Calculations with PBE in VASP 6.6.1 were used to determine at which pressure the maximum zone-centre phonon frequency without LO shift of AlInAsP (Pmm2) came to 402 cm⁻¹, within 1 cm⁻¹. The calculations were restricted to the settings 0, 0.5, 1 and 2 GPa, and no other values were accessible.

Starting at 0 GPa, the first result was 383 cm⁻¹. At the outermost setting the value was too low. This left the settings on one side only, and of these 1 GPa was taken next. It gave 393 cm⁻¹. A linear estimate from the last two runs put the target at about 1.90 GPa, so the next run was made at the nearest available setting, 2 GPa. It gave 402 cm⁻¹. The search was therefore finished, having reached 402 cm⁻¹ within the tolerance.